### Finding the pressure at which TiCrP (P-62m) reaches a set lattice parameter a

Problem: at which pressure does the lattice parameter a of TiCrP (P-62m) reach 6.307 Å, within 0.007 Å? Calculations with PBEsol in VASP 6.6.1 answer this. Results can be obtained for 0, 5, 10, 15 and 20 GPa, and for no other settings.

At 10 GPa, the first run gives 6.268 Å.

Here the value is too low. It is known that pressure usually shortens the lattice parameters, so 5 GPa is chosen next. The run gives 6.304 Å. That result is close enough to the target of 6.307 Å, and the search stops after two runs.